The aim is to determine the number of layers at which the ionisation energy of GaSe (P6_3/mmc) reaches 5.39 eV to within 0.03 eV. The question is addressed through calculations with PBEsol+D3 in SIESTA 5.4.2. The crystal structures used in these calculations had previously been relaxed with PBE+D3(BJ). Runs were possible at 1, 2, 3 and 4 layers only, and the discussion below is confined to these settings.

The first calculation, at 4 layers, gives 5.13 eV.

The value obtained at the extreme setting used first is too low. This leaves only the settings on one side to be examined, beginning with 3 layers, for which the calculation gives 5.22 eV.

The last step moved the value in the right direction but not far enough. The next calculation is therefore made further on, at 2 layers, and gives 5.38 eV.

As this value is within the tolerance of the target, the search is concluded, having required three runs in total.